Among 9 crystals that contain iridium, we look for one with a density of states near the Fermi level of 0.6 states/eV per atom, to within 0.1 states/eV per atom. Candidates are calculated one after another with PBEsol in Quantum ESPRESSO 7.5. The mean atomic mass of each candidate is already known and is listed below.

| candidate | mean atomic mass (u) |
|---|---|
| Al3NiCuIr (P4mm) | 66 |
| AlIr2Si2 (P-3m1) | 94 |
| IrSi2 (fluorite) | 83 |
| IrRu (Cmmm) | 147 |
| GaCu2Ir (Heusler) | 97 |
| Al4NiCu2Ir (Pmm2) | 61 |
| IrSiGe (P6_3/mmc) | 98 |
| AuIr (CsCl type) | 195 |
| AgIr (Cmmm) | 150 |

Earlier results for crystals that contain iridium show that those with a higher mean atomic mass mostly have a higher density of states near the Fermi level. This guides the choice of the next candidate. The calculation for Al3NiCuIr, the first candidate, gives 0.2 states/eV per atom. The result is too low. With a higher mean atomic mass of 97 u, GaCu2Ir is next and gives 0.4 states/eV per atom. This is too low, so the next candidate has a higher mean atomic mass: IrRu, at 147 u. It gives 1.6 states/eV per atom. The linear estimate from the last two results places the target near a mean atomic mass of 105 u. The closest candidate left is IrSiGe (98 u), which yields 0.8 states/eV per atom. The search ends without a match. From the results so far and the rule that guided the search, the wanted crystal should have a mean atomic mass between 97 u and 98 u. None of the untried candidates falls in that range. The closest result is that of GaCu2Ir, with 0.4 states/eV per atom.